Dependence of the entropy at 298 K of HfN (rock salt) on pressure

This section finds, by PBEsol calculations in VASP 6.6.1, the pressure at which the entropy at 298 K of HfN (rock salt) comes within 0.1 J/(K·mol of atoms) of 20.8 J/(K·mol of atoms). Calculations are available only at 0, 3, 6 and 12 GPa.

An initial calculation at 0 GPa gives 22.1 J/(K·mol of atoms). Run 1 was placed at a boundary setting and returned a value above the target. All remaining candidates lie on one side of it. The next run, at 3 GPa, returned 21.7 J/(K·mol of atoms).

A straight line through the last two runs reaches the target at about 9.7 GPa. The nearest available setting is 12 GPa, which gives 20.8 J/(K·mol of atoms). The deviation from the target 20.8 J/(K·mol of atoms) is within the tolerance, so the search stops here.